The aim is to set the share of Ge replaced by B so that Ge3Sn (Pmn2_1) reaches a lattice parameter b of 8.058 Å, to within 0.010 Å. Calculations with LDA in CP2K are used for this. We can only run the calculations at 0, 4.17, 8.33 and 16.67 %.

A first calculation at 0 % gives 8.219 Å.

Starting at an extreme setting gave a value that was too high. Only one direction is now open. The next run uses 8.33 % and returns 8.059 Å.

This is within the tolerance, so the search ends.